At which pressure does N (Immm) have a band gap of 7.2 eV, within 0.1 eV? We answer this question with r2SCAN calculations in Quantum ESPRESSO. The crystal structures come from an earlier relaxation with HSE06+D3. Only the settings 0, 1.5, 3 and 6 GPa are open to us for calculations.

At 0 GPa, our first run yields 7.9 eV. I start at one end of the range, and the result is too high. This leaves settings on one side only. With 3 GPa, the value becomes 7.2 eV. Since the value is within the tolerance, the search ends.